The lattice parameter b of Si5Sn3 (Cm) depends on the share of Sn replaced by Ge. We look for the share of Sn replaced by Ge that gives 7.0222 Å, within 0.0200 Å. For this we run PET-OMAD-S calculations in UPET. The runs are limited to 0, 33.3, 66.7, 83.3 and 100 %.

A first run at 83.3 % gives 6.8110 Å. This value is too low. One run does not show which way to go. So we make a second run at 33.3 %. It gives 7.0166 Å. This value is close enough to the target. No further runs are needed.